# Adjusting pressure to reach a target minimum direct gap in Zn4Te2SeS (Amm2)

The task is to find the pressure that brings the minimum direct gap of Zn4Te2SeS (Amm2) to 0.954 eV within 0.006 eV. To this end, calculations were performed with PBEsol in Quantum ESPRESSO 7.5. The runs are restricted to 0, 2, 4 and 6 GPa, and no other settings are available.

The initial run was made at 0 GPa and produced 0.835 eV. The starting setting was the most extreme one available. Its value fell short of the target. Settings on the far side do not exist, so the search moved the other way. With 4 GPa, the value is 0.927 eV.

A straight line through the last two runs reaches the target at about 5.2 GPa. The nearest available setting is 6 GPa, which gave 0.954 eV. The search is therefore complete, having required three runs in total.